At which biaxial strain in the (001) plane does TiO2 (rutile) reach a strain normal to the plane of 0.877 %, within 0.100 %? We determine this by SevenNet-l3i5 calculations with SevenNet 0.13.0. In this protocol, the allowed settings are fixed to -1.5, -0.75, +0.75 and +1.5 %. Intermediate settings cannot be run.

The first run, at -0.75 %, gives 0.558 %. Known from physics: a crystal that is stretched in a plane usually gets thinner across it. With the current value too low, the search moves to -1.5 % and obtains 1.154 %. Between -1.5 % and -0.75 % there is no further setting to try. Their results bracket the target of 0.877 %, but neither lies within the tolerance, so the search stops here. We report -1.5 % as the closest, with 1.154 %, and note that a linear interpolation places the target at about -1.15 %.